# Finding a crystal with a given effective electron mass among crystals that contain carbon

The question was which of 10 crystals that contain carbon reaches an effective electron mass of 0.225 mₑ within 0.010 mₑ, and we answered it by calculating one candidate at a time with PBEsol in VASP.

The band gap of every candidate is available from earlier calculations and is collected here.

| candidate | band gap (eV) |
|---|---|
| SiCO4 (I4_1md) | 4.891 |
| Mg2C3 (Pnnm) | 1.563 |
| SiC (wurtzite) | 2.116 |
| SiCO4 (P6_3mc) | 5.847 |
| SiCO4 (P2) | 6.392 |
| Sr6GeCO2 (Imm2) | 0.672 |
| SnCO4 (P321) | 0.907 |
| Sc3C2Cl (P-3m1) | 0.381 |
| Na4PdPtC4 (P-3m1) | 0.459 |
| CaC2 (I4/mmm) | 1.053 |

Earlier results for crystals that contain carbon show that those with a larger band gap mostly have a larger effective electron mass, which guides the choice among these candidates.

The first candidate is SnCO4, whose effective electron mass comes out as 0.283 mₑ. Since the result is too high, we chose Na4PdPtC4, whose band gap is smaller at 0.459 eV, and obtained 0.170 mₑ. The last two results, taken on a straight line, call for a band gap near 0.677 eV, and the best match remaining, Sr6GeCO2 with 0.672 eV, gives 0.227 mₑ. The result falls within the tolerance, so this is the crystal the search was looking for.